Adjusting share of Al replaced by Ga to reach a target lattice parameter c in Al2O3 (C2/m)

Calculations at the MACE-MPA-0 level in MACE 0.3.16 are used here to find at which share of Al replaced by Ga the lattice parameter c of Al2O3 (C2/m) equals 5.8176 Å, within 0.0100 Å. Runs are possible only at the following settings: 0, 25, 50, 75 and 100 %.

At 0 %, the first result is 5.6736 Å. Too low at the extreme setting means the remaining settings are all on one side. The next run uses 50 % and returns 5.7676 Å. Next, 75 % is chosen as the setting nearest to 77 %, where a straight line through the last two runs meets the target. It gives 5.8234 Å. The search is complete after three runs, since the value meets the tolerance.